Volume per atom of TeSe (P3_221) as a function of biaxial strain in the (0001) plane

At which biaxial strain in the (0001) plane does the volume per atom of TeSe (P3_221) reach 27.1 Å³, within 0.1 Å³? We answer this with calculations using LDA in CP2K 2026.2. Only the following settings can be used in a run: -1.6, -0.8, 0, +0.8 and +1.6 %.

Starting at 0 %, the calculation gives 27.4 Å³.

The next run uses -0.8 % and gives 27.1 Å³. This choice follows from two facts: the value so far is too high, and stretching a crystal usually gives it more volume.

With 27.1 Å³ at -0.8 %, the target of 27.1 Å³ is met.